The question is which share of In replaced by Al brings the lattice parameter a of Ga2In3Sb5 (C2) to 14.475 Å, within 0.030 Å. It is answered by SevenNet-l3i5 calculations carried out with SevenNet. Runs are available at 0, 33.3, 66.7 and 100 % and at no intermediate or further settings.

The run at 33.3 % is the first and gives 14.269 Å. Too low a value was obtained. With only one run the direction is unknown, so a second one is done at 66.7 %. It gives 14.082 Å.

Since the last step was in the wrong direction, 0 % on the other side is tried next. The result is 14.462 Å. The result is within the tolerance, which ends the search. In total, three runs were needed.